# Search over biaxial strain in the (001) plane for a wanted band gap of Cd2SeSO8 (Pm)

The biaxial strain in the (001) plane at which the band gap of Cd2SeSO8 (Pm) reaches 2.20 eV, within 0.01 eV, was determined by calculations with PBE in VASP 6.6.1. The answer has to be looked for among -1, 0, +1 and +2 %, since runs are possible at these settings only.

A first run was made at 0 % and gave 2.24 eV.

Too high a value was obtained, and one run does not show which way to go. A second run at +2 % gave 2.12 eV.

By a linear estimate through the last two runs, about +0.7 % would be needed. At +1 %, the nearest setting available, 2.18 eV was obtained.

The target of 2.20 eV could not be met within the tolerance. It falls between the results for 0 % and +1 %, two neighbouring settings, and of these +1 % is closer, with 2.18 eV. Interpolating linearly between the two results places the target at about +0.7 %.